Screening crystals that contain gallium for a given formation energy

We search 12 crystals that contain gallium for a formation energy of -1.5584 eV/atom, within 0.0700 eV/atom. Each candidate is calculated in turn with PBEsol in Quantum ESPRESSO 7.5. The table below gives the known mean atomic mass of each candidate.

```
candidate           mean atomic mass (u)
Sc2Ga5InN8 (P-42m)                 41.59
Ga4InAs3P2 (R3m)                   68.04
AlGa4N5 (R-3m)                     37.59
Ga3AsP2O12 (C2)                    29.89
YAl2GaN4 (C2/m)                    33.58
Cr2AlGaO6 (R3)                     29.67
Cr3GaO (Pm-3m)                     48.34
Al2Ga3Bi3O12 (R3)                  54.10
Ga2BSb2As (I-4m2)                  78.12
AlGaIn2N4 (Cmmm)                   47.80
AlGa3In2AsP5 (Cm)                  57.97
GaIn3As4 (P-43m)                   89.23
```

The choice follows a trend seen in earlier results for crystals that contain gallium. Those with a higher mean atomic mass mostly have a higher formation energy.

AlGa4N5 is calculated first. It gives -0.4310 eV/atom.

This lies above the target. We therefore try Ga3AsP2O12, whose mean atomic mass is lower, at 29.89 u. Its result is -1.9490 eV/atom.

A straight line through the last two results puts the target at a mean atomic mass of about 31.87 u. Of the crystals left, YAl2GaN4 comes nearest, with 33.58 u. It gives -1.0554 eV/atom.

No crystal was found. The window for the mean atomic mass was 29.89 u to 33.58 u. This window follows from the data and from the rule behind the search. None of the untried candidates falls inside it. The closest result was -1.9490 eV/atom, for Ga3AsP2O12.